## ScGaO3 (R32): setting the lattice parameter c by means of the share of Ga replaced by Al

The question is at which share of Ga replaced by Al the lattice parameter c of ScGaO3 (R32) reaches 13.731 Å, within 0.020 Å. Calculations with PBEsol in Quantum ESPRESSO provide the answer. Only the settings 0, 25, 50, 75 and 100 % can be examined, as the runs are restricted to these values.

A first run at 0 % produces 13.916 Å. With the first run placed at one end of the range of settings and its result too high, the remaining candidates all lay on one side, and the following run, at 50 %, gave 13.736 Å. This lies within the tolerance, and the search ended there.